Which of 10 crystals of space group I-43m has a lattice parameter a of 7.25 Å within 0.06 Å? To answer this, candidates were calculated one after another using PBEsol as implemented in GPAW. The table below lists the candidates together with their mean atomic mass, which is known in advance.

```
candidate,mean atomic mass (u)
Na3PSe4,51.98
Na3SbS4,39.87
Na3PS4,28.52
Na3AsSe4,57.47
Na3SbO3,34.10
Na3AsS4,34.02
Na3BiSe4,74.23
Na3SbSe4,63.33
VTl3Se4,122.50
K3SbTe4,93.68
```

The choice of the next candidate draws on earlier results for crystals of space group I-43m, in which a higher mean atomic mass was mostly accompanied by a larger lattice parameter a.

1. The first calculation, for Na3BiSe4, yields a lattice parameter a of 7.43 Å.
2. Being above the target, this result points to a lower mean atomic mass. Na3SbSe4, with 63.33 u, was therefore calculated next and gives 7.40 Å.
3. Since the result is too high, a candidate with a lower mean atomic mass was selected, namely Na3AsSe4 (57.47 u), which gives 7.29 Å.

This crystal meets the requirement, and no further candidates were examined.